Which of the films with (111) faces has the surface energy we want?

The task is to find, among 9 films with (111) faces, a crystal whose surface energy is 0.771 J/m² within 0.080 J/m². I run PET-OMAD-S in UPET for one candidate after another. For each candidate, the mean nearest-neighbour distance is known from earlier work, and I collect the values in the following table.

| candidate | crystal structure | film | mean nearest-neighbour distance (Å) |
|---|---|---|---|
| LuIn3(111) | Cu3Au type | 5.2 Å | 3.081 |
| Sn(111) | fcc | 10.9 Å | 3.240 |
| HgPt3(111) | Cu3Au type | 4.6 Å | 2.707 |
| In2Pt(111) | antifluorite | 14.7 Å | 2.745 |
| Ta(111) | bcc | 10.4 Å | 2.726 |
| Ta3Cu(111) | Cu3Au type | 4.6 Å | 2.711 |
| Al2Pd(111) | antifluorite | 13.7 Å | 2.513 |
| PtSn2(111) | fluorite | 3.8 Å | 2.761 |
| NaPb3(111) | Cu3Au type | 11.2 Å | 3.301 |

I choose the candidates using a trend from earlier results: among films with (111) faces, the surface energy is mostly lower where the mean nearest-neighbour distance is larger.

1. I start with NaPb3(111). The calculation gives 0.272 J/m².
2. This is too low, so I take a crystal with a smaller mean nearest-neighbour distance next: LuIn3(111), whose mean nearest-neighbour distance is 3.081 Å. It gives 0.722 J/m².

It matches the target of 0.771 J/m² within the tolerance, so this is the crystal I was looking for.